**Searching among films with (111) faces for a chosen surface energy**

Among 12 films with (111) faces, I looked for one with a surface energy of 0.59 J/m² within 0.07 J/m², calculating the surface energy with MACE-MPA-0 in MACE for one candidate at a time. The following table gives the previously calculated mean nearest-neighbour distance for each candidate.

| candidate | crystal structure | film | mean nearest-neighbour distance (Å) |
|---|---|---|---|
| Cd3Ni(111) | Cu3Au type | 7.1 Å | 2.84 |
| AuPt3(111) | Cu3Au type | 11.6 Å | 2.81 |
| K2S(111) | antifluorite | 4.2 Å | 3.24 |
| Mn(111) | fcc | 6.1 Å | 2.52 |
| CeO2(111) | fluorite | 9.3 Å | 2.35 |
| Ru(111) | fcc | 13.2 Å | 2.63 |
| ScIn3(111) | Cu3Au type | 7.7 Å | 3.14 |
| Li3As(111) | Cu3Au type | 4.5 Å | 2.67 |
| Al2Au(111) | antifluorite | 10.4 Å | 2.59 |
| Ag(111) | fcc | 12.0 Å | 2.94 |
| Ni(111) | fcc | 12.2 Å | 2.49 |
| Mg2Ge(111) | antifluorite | 3.7 Å | 2.73 |

Earlier results for films with (111) faces show that those with a larger mean nearest-neighbour distance mostly have a lower surface energy. I used this trend to guide the choice of candidates.

My first calculation was for Ni(111), giving 2.61 J/m². Since the result is above the target, the next candidate was ScIn3(111), with a larger mean nearest-neighbour distance of 3.14 Å. This gave 0.62 J/m². The crystal thus meets the criterion, and the search was complete after two runs.